At which pressure does the change in volume per atom of GeC (R-3m) come to -11.313 %, within 0.400 %? This is answered with LDA in CP2K. Values can be obtained at 1.5, 3, 4.5 and 6 GPa, but not in between.

The first setting is 1.5 GPa. It gives -4.942 %. Too high a result at the end of the range leaves only one direction open. The first run gave such a result. The next run therefore uses 3 GPa. It yields -8.482 %. A straight line through the last two runs reaches the target at about 4.2 GPa. The nearest setting available is 4.5 GPa. It gives -11.075 %. The result is close enough to the target. The search took three runs.